# Thickness of a film with (11-20) faces required for a target ionisation energy of B2PN (P3m1)

The thickness of a film with (11-20) faces is sought at which B2PN (P3m1) has an ionisation energy of 5.314 eV within 0.030 eV. Each run is a PBEsol calculation in GPAW 26.7.0. The accessible settings are limited to 4.3, 5.8, 7.2 and 8.6 Å.

The first run, at 4.3 Å, gives 5.385 eV.

With the first run at an extreme setting giving too high a value, the search can continue on one side only. It continues with 7.2 Å, which gives 4.921 eV.

The results at 4.3 Å and 7.2 Å bracket the target. A run at 5.8 Å, between them, gives 5.310 eV.

The result is within the tolerance, so the search stops here, after three runs.

The runs above are tabulated in the order made.

| thickness (Å) | ionisation energy (eV) |
|---|---|
| 4.3 | 5.385 |
| 7.2 | 4.921 |
| 5.8 | 5.310 |